The question here was which of the 10 crystals that contain tin reaches a band gap of 1.58 eV to within 0.10 eV. I used PBEsol in CP2K and calculated the candidates one after the other.

Earlier calculations give the volume per atom for every candidate. I list them below.

```
candidate   structure  volume per atom (Å³)
RhSn2        fluorite                  22.4
AuSn             R-3m                  23.2
AuPd5Sn6        P-3m1                  21.0
AuSn2PO6         Pmm2                  14.0
Si7Ge3Sn2        P3m1                  23.4
SnSiO4           F222                  17.4
La2SnPbO6         R-3                  16.4
NiAg4PdSn2         Pm                  17.1
KLaSn2O6         Pmm2                  13.9
Pt2Sn2SeS7         Cm                  22.7
```

Earlier results for crystals that contain tin show that those with a larger volume per atom mostly have a smaller band gap. I used this to guide my choice.

The first candidate I calculated was Si7Ge3Sn2, and its band gap came out as 0.00 eV. Since the result was below the target, I moved to a smaller volume per atom and tried SnSiO4 (17.4 Å³), which gave 2.52 eV. Since the result was above the target, I moved to a larger volume per atom and tried RhSn2 (22.4 Å³), which gave 0.00 eV. Because the result was too low, I looked for a smaller volume per atom and chose AuPd5Sn6 at 21.0 Å³. I got 0.00 eV. In the end, the search gave no crystal in the range I needed. My results and the search rule placed the wanted volume per atom between 17.4 Å³ and 21.0 Å³, and none of the candidates still open to me has a value there. The nearest result I obtained belongs to SnSiO4, with 2.52 eV.